Among 9 crystals that contain molybdenum, the aim is one with a density of 7.640 g/cm³, give or take 0.300 g/cm³. The density is calculated with PET-MAD-S 1.6 in UPET 0.3.1 for one candidate after another. The mean atomic mass of every candidate is already known and is listed below.

| candidate | structure | mean atomic mass (u) |
|---|---|---|
| HfTi2MoN4 | P3m1 | 53.28 |
| MoPb2 | P6_222 | 170.12 |
| W2Mo2Si7Ge | P4mm | 69.07 |
| TiMoSi2Ge2 | C2 | 57.54 |
| W4MoN5 | P-6m2 | 90.13 |
| BaMoO4 | I4_1/a | 49.55 |
| WMo3N4 | P-6m2 | 65.96 |
| PtIrMo6 | Pm-3 | 120.38 |
| Nb3Mo3C2N4 | P-3m1 | 53.88 |

Guided by earlier results for crystals that contain molybdenum, the search relies on the finding that those with a higher mean atomic mass mostly show a higher density.

First up is BaMoO4, with a result of 4.910 g/cm³. Below the target, then. Next in line is W4MoN5, chosen for its higher mean atomic mass of 90.13 u, and it gives 14.789 g/cm³. By a linear estimate from the last two results, the target lies near a mean atomic mass of 60.76 u. The closest remaining candidate is TiMoSi2Ge2, at 57.54 u, which yields 6.662 g/cm³. A straight line through the last two results puts the target at a mean atomic mass of about 61.46 u. Of the candidates left, WMo3N4 comes nearest (65.96 u), and it gives 10.884 g/cm³. After four runs, the search ends without a match. Judging by the results so far and the rule that steered the search, the crystal being sought should have a mean atomic mass between 57.54 u and 65.96 u, yet none of the untried candidates falls in that range. The nearest result came from TiMoSi2Ge2, at 6.662 g/cm³.